# Looking through crystals that contain cadmium for a given maximum zone-centre phonon frequency without LO shift

Using PBE in CP2K, we calculate the maximum zone-centre phonon frequency without LO shift of 12 crystals that contain cadmium one by one until a value of 661.36 cm⁻¹, within 20.00 cm⁻¹, is found.

The following table gives the bulk modulus for each candidate. All values come from earlier calculations.

```
candidate	bulk modulus (GPa)
TlCd3 (R-3m)	30.8
AlInCdO4 (R3m)	144.4
CdSb2 (Pna2_1)	31.7
ZnCdO2 (P3m1)	102.0
CdSnSeS (P4/mmm)	56.1
ZnCdSe2 (R3m)	49.4
ZnCdHgTe3 (P3m1)	38.0
Cd3TeSeS (P3m1)	43.4
Cd2HgSeS2 (Imm2)	49.6
Al4Cd (R-3m)	63.5
InCd3 (Cu3Au type)	36.4
ZnCd2S3 (P3m1)	56.5
```

Earlier results for crystals that contain cadmium show that those with a higher bulk modulus mostly have a higher maximum zone-centre phonon frequency without LO shift. We use this to guide the choice among the candidates.

Our first calculation is for ZnCdO2, and the result is 507.51 cm⁻¹. Since the value is too low, we choose AlInCdO4, which has a higher bulk modulus of 144.4 GPa. The calculation yields 652.33 cm⁻¹. The result agrees with the target within the tolerance, so the search ends with this crystal.